A search among crystals that contain antimony for a given minimum direct gap

Among 8 crystals that contain antimony, one with a minimum direct gap of 1.7 eV, within 0.1 eV, is sought. Candidates are calculated one at a time with rVV10 in Quantum ESPRESSO 7.5.

The mean nearest-neighbour distance of each candidate, known from earlier calculations, is listed below.

| candidate | mean nearest-neighbour distance (Å) |
|---|---|
| In3GeSbS7 (P3m1) | 2.65 |
| ScGe2SbSe5 (P3m1) | 2.77 |
| SnBiSbTe4 (R3m) | 3.14 |
| GeSb2Te2Se2 (R3m) | 2.93 |
| Sc3GeSbSe7 (P3m1) | 2.74 |
| Li3Sb (Fm-3m) | 2.85 |
| SnBiSbS4 (R3m) | 2.82 |
| TiCoSb (half-Heusler) | 2.57 |

For crystals that contain antimony, earlier results show that a larger mean nearest-neighbour distance mostly goes with a smaller minimum direct gap, and this guides the choice.

Starting with Sc3GeSbSe7, the result is 0.9 eV.

Since the result is too low, TiCoSb is taken next, with its smaller mean nearest-neighbour distance of 2.57 Å. It gives 1.7 eV.

This crystal is therefore the one sought, found after two runs.